### Biaxial strain in the (11-20) plane needed for Mg3ZnO4 (P3m1) to reach a target density

At which biaxial strain in the (11-20) plane does the density of Mg3ZnO4 (P3m1) come to 3.420 g/cm³, within 0.008 g/cm³? Rigid-ion Morse calculations in LAMMPS 22 Jul 2025 were used to find out. The calculations could be set up at -3, -1.5, 0, +1.5 and +3 % and at no other settings.

Run one was done at 0 % and gave 3.513 g/cm³. Because stretching a crystal usually lowers its density, and because the value so far was too high, the search continued with +3 %. This run gave 3.424 g/cm³. The result met the target of 3.420 g/cm³ within the tolerance, so no further runs were made.